### A search of crystals of space group I-4m2 for a specified volume per atom

Using PBE in VASP, we compute the volume per atom of 12 crystals of space group I-4m2 one by one until a candidate reaches 32.009 Å³ within 1.000 Å³.

For every candidate, the mean atomic mass is already known and appears in the table below.

| candidate | mean atomic mass (u) |
|---|---|
| AlB2P3 | 24 |
| Si3Br | 41 |
| Mg2Cd3Te5 | 102 |
| Mg2Zn3S5 | 41 |
| Mg3Cd2Te5 | 94 |
| GeSn2P2 | 74 |
| TiMoBC2 | 36 |
| TaH4 | 37 |
| HfC | 95 |
| Be3Se2S | 36 |
| Al2InSb3 | 89 |
| Ga3As2P | 65 |

Among crystals of space group I-4m2, earlier results indicate that the mean atomic mass and the volume per atom mostly rise together, with a higher mean atomic mass pointing to a larger volume per atom. This guides the search. For Mg3Cd2Te5, the first candidate, the calculation gives 35.175 Å³. Since the result is too high, the next candidate has a lower mean atomic mass. Al2InSb3 (89 u) gives 32.115 Å³. This crystal is therefore the one we look for, and the search ends.